# Search for a target formation energy among crystals that contain titanium

The target was a formation energy of -0.78 eV/atom, within 0.07 eV/atom, and the candidates were 10 crystals that contain titanium. I calculated them one at a time with SCAN in VASP. I started from the mean nearest-neighbour distance values that earlier calculations had produced for the candidates:

| candidate | mean nearest-neighbour distance (Å) |
|---|---|
| TiTaSi2 (Pmmm) | 2.579 |
| Ti2Al2Cu2PdPt (P-4m2) | 2.620 |
| TiW4 (R-3m) | 2.689 |
| Zr2TiTaN2 (Amm2) | 2.149 |
| HfTiN2 (P-6m2) | 2.177 |
| CaTiPb2O6 (P4mm) | 2.075 |
| BaTiS3 (cubic perovskite) | 2.610 |
| ZrTi2N3 (P-3m1) | 2.158 |
| HfTiGe2 (R-3m) | 2.603 |
| HfTiPb2O6 (Fm-3m) | 2.142 |

Earlier results for crystals that contain titanium showed that those with a larger mean nearest-neighbour distance mostly had a higher formation energy, so I used that to guide the choice.

My first pick was HfTiPb2O6, with a result of -2.70 eV/atom. The result was below the target, so the next candidate needed a larger mean nearest-neighbour distance. I chose Ti2Al2Cu2PdPt (2.620 Å), which gave -0.81 eV/atom. With this crystal inside the tolerance, the search was complete after two runs.